# Adjustment of strain along [010] under uniaxial stress to obtain a prescribed density for ZrTiO4 (Pmmm)

The target is a density of 4.878 g/cm³ for ZrTiO4 (Pmmm), with an accepted deviation of 0.008 g/cm³. The required strain along [010] under uniaxial stress is found from a series of r2SCAN calculations in VASP. Runs are possible at the following settings only: -2.4, -1.2, 0, +1.2 and +2.4 %.

The initial setting is -1.2 %, for which the calculation gives 4.836 g/cm³. So far the result is too low. It is known that stretching a crystal usually lowers its density. The search is therefore moved to -2.4 %, and 4.878 g/cm³ is obtained. This result is accepted as within the tolerance, and the search is concluded.